**Finding the biaxial strain in the (001) plane that gives Fe2Ni (I4/mmm) a chosen net spin moment per atom**

The goal is to find the biaxial strain in the (001) plane that gives Fe2Ni (I4/mmm) a net spin moment per atom of 1.856 μB, within 0.006 μB. Calculations with PBE in the unnamed plane-wave code are used for this. The set of possible settings is -2, -1, 0, +1 and +2 %, and no others can be run.

At 0 %, the first run gives 1.887 μB.
The first result is too high. It is not yet clear which way to go. To find out, a run at -1 % follows. It gives 1.857 μB.
With 1.857 μB, the run at -1 % is close enough to 1.856 μB. This took two runs.